So for PtRu (WC type), we're looking for the thickness of a film with (11-20) faces where the density of states near the Fermi level comes out at 1.438 states/eV per atom, within 0.020 states/eV per atom. The runs are r2SCAN, done in GPAW 26.7.0. The choices are 4.1, 5.5, 6.9 and 8.2 Å. Those are the only settings we can run.

At 5.5 Å, the result is 1.525 states/eV per atom. That's our starting point. The value is too high. To see which way it moves, we need a second run. At 8.2 Å it's 1.374 states/eV per atom. Now we've bracketed it. The answer is somewhere between 5.5 Å and 8.2 Å. Next run: 6.9 Å. Result: 1.447 states/eV per atom. That is inside the tolerance. We end the search after three runs.

Here are all the runs, in the order we made them.

| thickness (Å) | DOS within 0.2 eV of the Fermi level (states/eV per atom) |
|---|---|
| 5.5 | 1.525 |
| 8.2 | 1.374 |
| 6.9 | 1.447 |